Finding the pressure that gives MgSnH3 (Cmcm) a chosen volume per atom

At which pressure does the volume per atom of MgSnH3 (Cmcm) come to 10.7 Å³, within 0.1 Å³? This is answered with PBEsol in GPAW 26.7.0. The calculations cover only the settings 0, 2, 4, 6 and 8 GPa.

Starting at 2 GPa, the value is 11.5 Å³.

So far the value is too high. It is known that pressure lowers the volume per atom. The search therefore moves to 4 GPa, which gives 11.0 Å³.

A linear estimate from the last two runs puts the target near 5.2 GPa. The closest available setting is 6 GPa, which gives 10.7 Å³.

That is within the tolerance, so no further run is needed.